### Dependence of the volume per atom of ZrHf2C3 (Cmcm) on biaxial strain in the (001) plane

The question addressed here is at which biaxial strain in the (001) plane the volume per atom of ZrHf2C3 (Cmcm) comes to 12.24 Å³ within 0.02 Å³. Calculations with PET-OMat-S in UPET provide the answer. Runs can be carried out at -2.4, -1.6, -0.8 and 0 %, and at no other setting.

The search begins at 0 %, where the result is 12.71 Å³. Physical reasoning fixes the next step. The present value is too high, and stretching a crystal usually gives it more volume, so the search continues with -1.6 %, giving 12.39 Å³.

A straight line through the last two runs reaches the target at about -2.35 %. The nearest available setting is -2.4 %, which gives 12.23 Å³. With the result inside the tolerance, the search is complete after three runs.